Which of 14 crystals that contain lithium has a formation energy of −1.2296 eV/atom, to within 0.0900 eV/atom? We calculate the formation energy for one candidate at a time, using WC in Quantum ESPRESSO 7.5. Here is the mean nearest-neighbour distance of each candidate, as found in earlier calculations.

| candidate | structure | mean nearest-neighbour distance (Å) |
|---|---|---|
| LiTaO3 | R3c | 1.9480 |
| LiZnAgS2 | I-4m2 | 2.5034 |
| LiHS | Pmc2_1 | 1.7297 |
| LiMgAuSn | F-43m | 2.8718 |
| Li2InPd | F-43m | 2.7372 |
| LiSc | P4/mmm | 2.9614 |
| NaLiBi2O6 | R32 | 2.0930 |
| LiTeH | Pmc2_1 | 2.0647 |
| LiTaO3 | Cmcm | 1.9049 |
| LiMgPtSn | F-43m | 2.7900 |
| Li2InPt | F-43m | 2.7289 |
| KLiZnS2 | I-4m2 | 2.5798 |
| LiBiO3 | R-3c | 1.9567 |
| Li2InAg | F-43m | 2.8133 |

In earlier results for crystals that contain lithium, the mean nearest-neighbour distance and the formation energy mostly rise together, with a larger mean nearest-neighbour distance going with a higher formation energy. This tells us which candidate to pick.

The search starts with LiTaO3 (R3c), for which we obtain −2.7606 eV/atom. Since the value is too low, we look for a larger mean nearest-neighbour distance. Li2InPd has 2.7372 Å, and its result is −0.5020 eV/atom. The last two results define a straight line that reaches the target at a mean nearest-neighbour distance of about 2.4830 Å. LiZnAgS2, with 2.5034 Å, is the closest of the remaining crystals, and it gives −0.4730 eV/atom. For LiZnAgS2, the result moved away from the target, not towards it. The mean nearest-neighbour distance clearly does not tell the whole story, so the search goes on. We are above the target, so we go to LiTeH, whose mean nearest-neighbour distance is smaller at 2.0647 Å. This gives −0.3770 eV/atom. Against the rule of thumb, LiTeH takes us further from the target. This shows that mean nearest-neighbour distance is not the only thing that matters, but we continue. Since the value is too high, we look for a smaller mean nearest-neighbour distance. LiBiO3 has 1.9567 Å, and its result is −1.1851 eV/atom. This lies within the tolerance, so we have found our crystal after five runs.